The question was at which biaxial strain in the (001) plane the minimum optical phonon frequency of MoSi2 (I4/mmm) reached 279.3 cm⁻¹, within 2.0 cm⁻¹. I answered it with calculations using PET-OMat-S in UPET 0.3.1. Only the settings -2, -1, 0, +1 and +2 % were available for runs, so I could not check anything in between.

At 0 %, the first result was 268.0 cm⁻¹. The value was below the target, but a single run gave no direction, so I tried -2 % as well. That gave 291.6 cm⁻¹. Drawing a straight line through the last two results put the target at roughly -1.0 %, so I ran the closest available setting, -1 %. It gave 280.0 cm⁻¹. That matched the target of 279.3 cm⁻¹ within the tolerance, so I stopped.

Here are all the runs described above, in the order I ran them:

```
strain (%)  min. optical phonon at Γ (cm⁻¹)
0                                     268.0
-2                                    291.6
-1                                    280.0
```